## Finding the share of Te replaced by Se that gives Zn4Cd2Te3S3 (Cm) a chosen lattice parameter c

I tried to determine the share of Te replaced by Se at which Zn4Cd2Te3S3 (Cm) reaches a lattice parameter c of 11.6551 Å, allowing a deviation of 0.0200 Å. All runs were done with PBE in the unnamed plane-wave code. Only 0, 33.3, 66.7 and 100 % could be used as settings in my runs.

At 100 %, where I began, the value came out as 11.5350 Å. I began with the extreme setting, but the value it gave was too low. All remaining settings lay on one side of it. With 66.7 % I obtained 11.6597 Å. Since this lies within the tolerance, I took it as the final result and stopped. From an interpolation between the runs, 11.6551 Å itself would be reached at about 67.9 %.